Which of 12 crystals of space group Cm that contain oxygen comes to a formation energy of -1.607 eV/atom, within 0.030 eV/atom? Calculations with vdW-DF-cx in SIESTA, made one candidate at a time, answer this. The candidates and their known mean atomic masses are as follows.

| candidate | mean atomic mass (u) |
|---|---|
| GaInO3 | 46.51 |
| GePbO2 | 77.96 |
| HfAg2SnO4 | 72.12 |
| MgZnO2 | 30.42 |
| Na2HfSnO4 | 50.90 |
| HfCu2SnO4 | 61.04 |
| AlGaO3 | 28.94 |
| Mn3InAuO8 | 46.51 |
| BaSr2CdFe2O6 | 52.72 |
| Mg2Zn3CdO6 | 37.76 |
| Mn3AlAuO8 | 39.75 |
| Mn3TlAuO8 | 53.40 |

Earlier results show a tendency among crystals of space group Cm that contain oxygen: a higher mean atomic mass mostly goes with a higher formation energy. This served as a guide for the choice.

1. I began with GePbO2, which gave -1.206 eV/atom.
2. With the result too high, a lower mean atomic mass was called for, and HfCu2SnO4 (61.04 u) came next, giving -1.612 eV/atom.

That places the crystal within the tolerance, and the search among the candidates ended there.